**Finding a target band gap among crystals that contain lutetium**

The runs below search 11 crystals that contain lutetium for one whose band gap is 4.0 eV, allowing 0.2 eV either way. Each run covers one candidate and uses PBEsol in SIESTA 5.4.2.

For each candidate, the volume per atom is already known from previous calculations. These values are listed below.

\begin{tabular}{lrr}
\hline
candidate & structure & volume per atom (Å³) \\
\hline
KLuS2 & R-3m & 24.039 \\
LuScO3 & P2/m & 11.742 \\
LuF3 & ReO3 type & 19.253 \\
LiLuO2 & R-3m & 11.463 \\
BaLu2Hf & P-6m2 & 29.080 \\
LuVGe4 & F222 & 16.779 \\
LuMgNO & P4/mmm & 11.831 \\
RbLuSe2 & R-3m & 28.628 \\
Lu3GaO6 & Cm & 13.175 \\
LuScSiGeO7 & P1 & 12.380 \\
LuTe & rock salt & 26.474 \\
\hline
\end{tabular}

Within crystals that contain lutetium, previous results show an opposite trend between the two properties: as the volume per atom increases, the band gap mostly decreases. The next candidate is chosen with this in mind.

BaLu2Hf is calculated first, with a result of 0.0 eV. Too low, so the next choice is LuVGe4, whose volume per atom is smaller (16.779 Å³). The result is 0.0 eV. To bring the result up, the search picks a crystal with a smaller volume per atom: LiLuO2 (11.463 Å³). It gives 4.0 eV. It matches the target of 4.0 eV, so the search ends here.